The task is to find, among 15 crystals of four elements, a crystal whose effective hole mass is 0.51 mₑ within 0.03 mₑ. Each candidate is calculated in turn with r2SCAN, using the unnamed code. The table below gives the band gap of each candidate, taken from earlier calculations.

```
candidate,structure,band gap (eV)
Ba3Na3BiP2,P-6,0.9
ZnCd4Te4Se,R3m,0.9
AlAgSiSe4,I-4,2.3
MgZn2Cd3O6,P3m1,0.5
AlGaSbP,P3m1,0.7
Be3HgTe2S2,R3m,1.2
Mg4TeSe2S,P3m1,2.2
Cd2SiGeP4,I-4,1.6
Al3In3Sb5As,Pmm2,0.8
HfSiGe2O8,Cmm2,3.1
Al2Ga3InP6,Cm,0.9
Cd3HgTe3S,R3m,0.7
BaZnSeO,Pm,1.3
GaCd2CuS4,I-42m,1.0
Na2SrCdSb2,Pmc2_1,0.6
```

For crystals of four elements, earlier results indicate that the effective hole mass is mostly larger where the band gap is larger. We let this steer the search.

1. Starting with Al3In3Sb5As, the calculation gives 0.13 mₑ.
2. Too low, so a larger band gap is wanted. We take Cd2SiGeP4 (1.6 eV), which yields 0.27 mₑ.
3. Drawing a straight line through the two most recent results, we expect the target near a band gap of 3.0 eV. The closest remaining candidate is HfSiGe2O8, at 3.1 eV, which yields 1.63 mₑ.
4. The straight line through the last pair of results reaches the target at a band gap of about 1.9 eV. We therefore take Mg4TeSe2S, whose band gap is 2.2 eV, and find 0.53 mₑ.

With this result we have found the crystal sought, and the search ends.